Runs with SevenNet-l3i5 in SevenNet were used to locate the share of Sc replaced by Lu at which the lattice parameter b of GdScO3 (Pnma) equals 8.05 Å to within 0.02 Å. Runs are restricted to the following settings: 0, 25, 50, 75 and 100 %.

I started at 100 %, which gives 8.32 Å.

The opening run was at the limit of the settings and gave too high a value. All other settings are therefore on the same side, and 75 % came next. It returned 8.26 Å.

The last step helped but did not go far enough. At 50 %, further in the same direction, the result is 8.18 Å.

Drawing a straight line through the last two results gives roughly 9 %. The next run is at 0 %, the nearest available setting, and gives 8.01 Å.

The target is bracketed by 0 % and 50 %. A run at 25 %, in between, gives 8.11 Å.

The target of 8.05 Å lies between the results for the neighbouring settings 0 % and 25 %, but neither is within the tolerance. The closer one is 0 %, at 8.01 Å. A straight line between the two results reaches the target at about 10 %.